### Reaching a chosen shear modulus in BAs (zinc blende) by adjusting the biaxial strain in the (001) plane

For BAs (zinc blende), the biaxial strain in the (001) plane giving a shear modulus of 131.2 GPa within 0.7 GPa is sought through PBEsol calculations in Quantum ESPRESSO. The accessible settings are limited to -2.4, -1.2, 0, +1.2 and +2.4 %.

Starting from 0 %, the result is 128.0 GPa. Below target after one run, the search continues at −2.4 %, with a result of 134.1 GPa. From a straight line through the two latest results, the target lies near −1.3 %. We use −1.2 %, the closest setting, and obtain 131.2 GPa. After three runs, −1.2 % is found to give 131.2 GPa, which meets the target of 131.2 GPa.